Finding the biaxial strain in the (11-20) plane at which Cu (hcp) reaches a target maximum zone-centre phonon frequency without LO shift

The aim is the biaxial strain in the (11-20) plane that brings the maximum zone-centre phonon frequency without LO shift of Cu (hcp) to 232.2 cm⁻¹, within 2.0 cm⁻¹. Calculations with PET-OMat-S in UPET answer this. Computations were restricted to -2.4, -1.2, 0, +1.2 and +2.4 %.

The first run, at 0 %, gives 244.6 cm⁻¹.

Too high, but with one run the direction is unknown. A second run at −1.2 % gives 256.9 cm⁻¹.

A linear estimate from the last two runs puts the target at about +1.2 %. The nearest setting available is +1.2 %, which gives 231.8 cm⁻¹.

The target of 232.2 cm⁻¹ is thus met within tolerance, after three runs.